## Finding the pressure at which SiGeSn2 (P-4m2) reaches a chosen change in volume per atom

Using GPAW with PBEsol, several runs were made to find the pressure at which SiGeSn2 (P-4m2) has a change in volume per atom of -2.609 %, allowing a difference of 0.300 %. It should be kept in mind that runs are possible only at 1.5, 3, 4.5 and 6 GPa.

The first run, at 3 GPa, gives -4.641 %. This is too low, and one run alone does not show which way to go, so a second run is made at 4.5 GPa. It gives -6.528 %.

A linear estimate from the last two runs gives about 1.4 GPa. The next run is therefore made at 1.5 GPa, the nearest available setting, and gives -2.519 %. This meets the target of -2.609 % within the tolerance, and the search ends.

The table below lists all the runs described above, in the order in which they were made.

```
pressure (GPa)  change in volume (%)
3                             -4.641
4.5                           -6.528
1.5                           -2.519
```